A survey of crystals of space group P2_1/c that contain sulfur in search of a wanted minimum direct gap

Suppose we need a crystal with a minimum direct gap of 1.0 eV, within 0.2 eV, from a set of 10 crystals of space group P2_1/c that contain sulfur. Calculations with PBEsol in VASP 6.6.1 are done for one candidate after another.

Earlier calculations provide the mean nearest-neighbour distance of each candidate, and we list these values here.

| candidate | mean nearest-neighbour distance (Å) |
|---|---|
| HfS2 | 2.51 |
| Na2Zn2S3 | 2.43 |
| CsHSO4 | 1.57 |
| RbHSO4 | 1.54 |
| KHSO4 | 1.51 |
| Au2BiS3 | 2.36 |
| PbS2O5 | 1.66 |
| ZrS2 | 2.52 |
| RuAsS | 2.33 |
| CsInS3 | 2.51 |

In earlier results for crystals of space group P2_1/c that contain sulfur, the mean nearest-neighbour distance and the minimum direct gap mostly move in opposite directions, those with a larger mean nearest-neighbour distance having a smaller minimum direct gap. We follow this trend in choosing.

For RbHSO4, the first candidate, the result is 5.6 eV.

Since the result is too high, we move to ZrS2, whose mean nearest-neighbour distance of 2.52 Å is larger. Its result is 0.9 eV.

With 0.9 eV, ZrS2 reaches the target of 1.0 eV, and we stop after two runs.